# Pressure as a control on the density of TaNbN2 (Pmm2)

This search targets a density of 11.925 g/cm³, within 0.010 g/cm³, for TaNbN2 (Pmm2). The variable is the pressure, and AM05 calculations in VASP supply each value. Runs are available at 0, 1.5, 3 and 6 GPa and at no other settings.

The first run, at 1.5 GPa, gives 11.876 g/cm³. The search now has a value that is too low. Because pressure raises the density, it turns to 6 GPa, and this run produces 12.023 g/cm³. The linear estimate from the last two runs points to about 3.0 GPa. We run the nearest available setting, 3 GPa, and obtain 11.926 g/cm³. This meets the target of 11.925 g/cm³ within the tolerance, so no further runs are needed.